The ionisation energy of GaSe (single layer) is to be brought to 5.707 eV, within 0.007 eV, by varying the biaxial strain in its plane. Each run is an AM05 calculation in SIESTA 5.4.2. Runs are possible only at the following settings: -1.2, 0, +1.2 and +2.4 %.

At −1.2 % the first run gives 5.820 eV. An extreme setting was tried first, and its value is too high. The search therefore moves to the remaining side, starting with 0 %, which yields 5.761 eV. The last two runs give a linear estimate of about +1.1 %. At +1.2 %, the nearest available setting, the result is 5.711 eV. That is within the tolerance. The search stops here, after three runs.

In order, the runs were as follows.

```
strain (%),ionisation energy (eV)
-1.2,5.820
0,5.761
1.2,5.711
```